**Locating a crystal with a set band gap among crystals that contain hafnium**

Which of 9 crystals that contain hafnium has a band gap of 2.21 eV, within 0.20 eV? Candidates are run in turn with rSCAN in VASP 6.6.1. Structures used here come from an earlier relaxation with r2SCAN. Candidates and their known mean atomic masses:

| candidate | mean atomic mass (u) |
|---|---|
| ZrHfTi2Si4 (Pmmm) | 59.72 |
| HfSiSn2O8 (Pmmm) | 47.67 |
| SrHfAl2O6 (R32) | 41.61 |
| Hf3VO8 (Cmmm) | 59.53 |
| ZrHfSiGeO8 (I-4) | 41.54 |
| HfSi3Ge2N8 (C2) | 37.15 |
| HfNb4N5 (C2/m) | 62.01 |
| MgHf2O5 (Cmcm) | 57.66 |
| SrCaHf2O6 (Fm-3m) | 58.07 |

Among crystals that contain hafnium, a higher mean atomic mass has mostly gone with a smaller band gap in earlier results, and the search uses this to choose the next candidate.

First candidate: SrHfAl2O6. Calculated band gap: 4.30 eV. Since the result is above target, HfSiSn2O8 is chosen for its higher mean atomic mass of 47.67 u. It gives 2.29 eV. That matches the target of 2.21 eV, so this crystal is the one sought. The search is complete after two runs.